A minimum direct gap of 2.92 eV, within 0.07 eV, is to be found among 12 crystals that contain magnesium. Calculations with WC in FLEUR MaX-R8.1 are carried out for one candidate at a time. Relaxation of the crystal structures had been carried out with PBEsol before the present calculations were made. For all candidates the mean atomic mass is known in advance. The values are given in the following table.

```
candidate  structure  mean atomic mass (u)
MgCdTe2        I-42d                    98
MgH2            Imma                     9
MgH2          rutile                     9
CaMgSO           R3m                    28
MgPbSe2         R-3m                    97
MgZnTe2          R3m                    86
SrMgSO           R3m                    40
BaMgSO           R3m                    52
Mg3Zn2O5        Immm                    28
MgAlGaO4         R3m                    26
MgCd2S3        I-4m2                    58
MgZnO2          Fmm2                    30
```

Earlier results for crystals that contain magnesium show that those with a higher mean atomic mass mostly have a smaller minimum direct gap. This is used to guide the choice of candidates.

The calculation is first performed for SrMgSO, yielding a minimum direct gap of 2.24 eV.

A crystal with a lower mean atomic mass is needed because the last value is too low. The choice falls on MgH2 (Imma) (mean atomic mass 9 u), which gives 3.10 eV.

The value is too high. The next candidate is therefore CaMgSO, whose mean atomic mass is higher, at 28 u, and for which 2.13 eV is obtained.

Since the value falls short of the target, a candidate with a lower mean atomic mass is chosen, namely MgAlGaO4 (26 u). The calculation yields 2.93 eV.

For MgAlGaO4, a value of 2.93 eV is found, which lies within the tolerance, and the search ends after four runs.